Which pressure gives RuO4 (C2/c) a minimum direct gap of 2.41 eV, to within 0.01 eV? This is determined by calculations with r2SCAN+D3(BJ) in VASP. Calculations are limited to 0, 1.5, 3 and 6 GPa.

Run 1, at 0 GPa: 2.65 eV. Too high at the extreme setting, so the next run moves inward. At 3 GPa the result is 2.52 eV.

The last two results, joined by a straight line, reach the target at about 5.5 GPa. At 6 GPa, the nearest available setting, the result is 2.41 eV. That meets the target of 2.41 eV. Search complete.

The runs are summarized below in the order in which they were performed.

```
pressure (GPa)  minimum direct gap (eV)
0                                  2.65
3                                  2.52
6                                  2.41
```